Here is how I looked for the strain along [100] under uniaxial stress that brings the volume per atom of LaScO3 (Pnma) to 13.495 Å³, within 0.010 Å³. All runs used r2SCAN in the unnamed plane-wave code. The setup allows runs at 0, +1.5, +3 and +4.5 %, but not at any other setting.

The first run, at 0 %, gave 13.323 Å³. With the current value too low, and given that stretching a crystal usually gives it more volume, the sensible next step was +1.5 %. It produced 13.409 Å³.

From a linear estimate through the last two runs, the target should be at about +3.0 %. At +3 %, the nearest available setting, the result was 13.495 Å³. This lands close enough to the target of 13.495 Å³, and the search ended after three runs.